Using PBEsol in VASP, we look for the pressure at which PbTiO3 (P4mm) has a density of 8.71 g/cm³, give or take 0.05 g/cm³. Only the settings 0, 5, 10 and 20 GPa can be used for runs.

We start at 0 GPa and obtain 8.00 g/cm³.

The current value is too low. Since pressure raises the density, the next setting has to lie on the side that corrects this, which is 10 GPa. It gives 8.70 g/cm³.

This meets the target within the tolerance, and the search is complete after two runs.